The task is to find the pressure that brings the lattice parameter b of LiCuO2 (C2/m) to 2.686 Å, within 0.001 Å. Each run is a calculation with PET-OMAD-S+D3(BJ) in UPET. Runs are possible only at the settings 0, 2.5, 5 and 10 GPa.

Step 1: run at 0 GPa. The value is 2.693 Å. We have a value that is too high. It is known that pressure usually shortens the lattice parameters. That points the search toward 5 GPa. With 5 GPa we obtain 2.682 Å.

A straight line through the last two runs reaches the target at about 3.2 GPa. The nearest available setting is 2.5 GPa. It gives 2.686 Å. The result agrees with the target 2.686 Å within the tolerance. We stop after three runs.